Which biaxial strain in the (001) plane gives TiCrCN (Cm) a density of 5.799 g/cm³, to within 0.020 g/cm³? Runs with MACE-MPA-0 in MACE 0.3.16 settle the question. For this task, you pick your runs from -2.4, -1.2, 0, +1.2 and +2.4 % and from nothing else.

A first calculation at 0 % gives 5.971 g/cm³. So far the result is too high. We know that stretching a crystal usually lowers its density. This tells us which side to search, and the next run uses +2.4 %, which gives 5.798 g/cm³. With this result the search is complete.